I want the electron affinity of GaTe (P6_3/mmc) to come to 4.063 eV, within 0.020 eV, and I search for the number of layers that achieves this with PBE+D3(BJ) calculations in VASP 6.6.1. Keep in mind that the calculations cover just 1, 2, 3 and 4 layers. Values in between were not computed.

Starting at 4 layers, I obtain 4.234 eV.

Too high on the first run, at a setting that cannot be pushed further: so the remaining candidates all lie on one side. The next run uses 2 layers and gives 4.072 eV.

Close enough: the search finishes here, after two runs in total.